# A screen of films with (111) faces for a chosen work function

Among 11 films with (111) faces, we looked for one with a work function of 3.610 eV, within 0.200 eV. The work function was calculated with PBE in SIESTA, candidate by candidate.

Earlier work had computed the mean nearest-neighbour distance for all candidates. The values follow.

```
candidate,crystal structure,film,mean nearest-neighbour distance (Å)
Ni(111),fcc,10.2 Å,2.47
Au(111),fcc,14.4 Å,2.95
Sr6CaLa(111),–,"14 Å, La at the surface",3.88
Al(111),fcc,9.3 Å,2.84
Ag2Au3(111),–,"12 Å, Ag at the surface",2.90
Au3Pt2(111),–,"12 Å, Pt at the surface",2.88
Sr6CaY(111),–,"14 Å, Y at the surface",3.84
In(111),bcc,6.6 Å,3.22
AlCu3(111),–,"8 Å, Al at the surface",2.59
Ag(111),fcc,14.4 Å,2.92
In2Pt(111),antifluorite,18.7 Å,2.81
```

For films with (111) faces, earlier data linked mean nearest-neighbour distance and work function. A larger mean nearest-neighbour distance mostly came with a smaller work function. That guided which candidate we tried. First came Ni(111). Its work function was 4.789 eV. That was too high. So a crystal with a larger mean nearest-neighbour distance came next: Al(111), with 2.84 Å. It gave 3.791 eV. This was the one. It met the target of 3.610 eV, and the search ended after two runs.